Picking out one of the crystals that contain niobium by its density

The question is which of 10 crystals that contain niobium has a density of 14.5 g/cm³, within 0.2 g/cm³. We calculate the density with LDA in VASP, one candidate at a time. The mean atomic mass of every candidate is known in advance, so here it is.

```
candidate            mean atomic mass (u)
NbO (Pm-3m)                            54
Nb5P6 (P6_3/mcm)                       59
Na2TaNbO6 (R3)                         42
Nb6AlAu (Pm-3)                         98
Ti5Nb3 (Pm)                            65
Nb3AgPtW3 (Pmmm)                      142
Nb4C3 (I4/mmm)                         58
Nb2O5 (C2/m)                           38
Ti4TaNbAl9Mo (Pmmm)                    50
TaNbP2 (Imm2)                          84
```

The choice is guided by earlier results for crystals that contain niobium, in which a higher mean atomic mass mostly came with a higher density. For the first run we take Na2TaNbO6 and get 6.0 g/cm³. Since that's too low, we look for a higher mean atomic mass. For Nb3AgPtW3 the mean atomic mass is 142 u, and the result is 14.6 g/cm³. That is within the tolerance, so this crystal is the one we were looking for, found after two runs.